**Search over biaxial strain in the (110) plane for a target density of TiS2 (Fd-3m)**

It is to be determined at which biaxial strain in the (110) plane the density of TiS2 (Fd-3m) is 3.14 g/cm³, with a tolerance of 0.01 g/cm³. r2SCAN-L calculations in VASP are used for this. The runs are limited to -2, -1, 0, +1 and +2 %, and no other settings can be calculated.

A first run was made at 0 %, giving 3.18 g/cm³. It is known that stretching a crystal usually lowers its density. As the current value is too high, +1 % is chosen for the next run, and a value of 3.14 g/cm³ is obtained. The result lies within the tolerance of the target, and no further runs are made. In total, two runs were required.